Search for the uniaxial strain along z that sets the volume per atom of SnO (P4/nmm)

Using PBE+D3(BJ) in the unnamed plane-wave code, runs at several settings of the uniaxial strain along z are made until the volume per atom of SnO (P4/nmm) lies within 0.03 Å³ of 17.11 Å³. Calculations are available only at -3, -2.4, -1.8, -1.2, -0.6 and 0 %.

We start at 0 %, which gives 17.52 Å³. So far the value is too high. The next setting, −1.8 %, is chosen on the side indicated by the fact that stretching a crystal usually gives it more volume, and it gives 17.20 Å³.

A linear estimate from the last two runs places the target near −2.31 %. The closest setting that can be run is −2.4 %, and it gives 17.10 Å³. The target value 17.11 Å³ is reached within the tolerance, which ends the search.